At which biaxial strain in the (0001) plane does the volume per atom of Al2GaInP4 (R3m) come to 20.92 Å³? The tolerance is 0.05 Å³. To answer this, I ran PBEsol calculations in the unnamed plane-wave code. We were limited to runs at -3, -2, -1 and 0 %.

The search begins at 0 %. Here the result is 21.54 Å³.

So far the result is too high. Since stretching a crystal usually gives it more volume, the next setting should be −2 %. The run with −2 % gives 20.92 Å³. This is within the tolerance. The search is complete.